Finding the strain along [1-100] under uniaxial stress that gives GaN (wurtzite) a target transverse strain

Using Stillinger-Weber in LAMMPS 22 Jul 2025, the strain along [1-100] under uniaxial stress was adjusted from run to run to bring the transverse strain of GaN (wurtzite) to 0.439 %, within 0.060 %. The available settings are limited to -2, -1, +1 and +2 %.

Starting at −2 %, the value obtained is 0.553 %.

It is known that a crystal that is stretched in one direction usually shrinks across it. As the value at this point was too high, −1 % was chosen next and returned 0.276 %. The search closes with no setting found. −2 % gives the closest result, 0.553 %, and is one of the two neighbouring settings −2 % and −1 % whose results bracket 0.439 %. Joining those results with a straight line gives about −1.6 % for the target.